Candidates among crystals that contain sodium for a specified band gap

Question: which of 12 crystals that contain sodium reaches a band gap of 1.099 eV, within 0.100 eV? I compute candidates one by one using r2SCAN in the unnamed plane-wave code.

Below, I list the known mean atomic mass of every candidate.

```
candidate        structure  mean atomic mass (u)
Na3InSe2              Pmmm                  57.0
NaSbSe2               R-3m                  75.7
NaBiS2            I4_1/amd                  74.0
KNaMnCl6              P312                  36.6
NaLi2Sc3N3Cl3           Cm                  26.7
NaLi2TlTe3          P4/mmm                  89.1
NaNi2          cubic Laves                  46.8
NaBiO2              P2_1/m                  66.0
KNaH2Se2                Pm                  37.0
NaSiPb            P6_3/mmc                  86.1
NaBiO2                R-3m                  66.0
NaSc2AgTeSe3          Pmmm                  73.2
```

Within crystals that contain sodium, earlier results link a higher mean atomic mass to a smaller band gap in most cases. I let this steer the search.

1. Starting with NaBiO2 (P2_1/m), I obtain 1.873 eV.
2. The result is above the target. Next is NaSbSe2, whose mean atomic mass is higher at 75.7 u. It gives 0.928 eV.
3. A linear estimate places the target at about 73.9 u in mean atomic mass. Among the remaining crystals, NaBiS2 (74.0 u) is nearest. Its result is 1.052 eV.

This crystal fits the requirement. Search complete.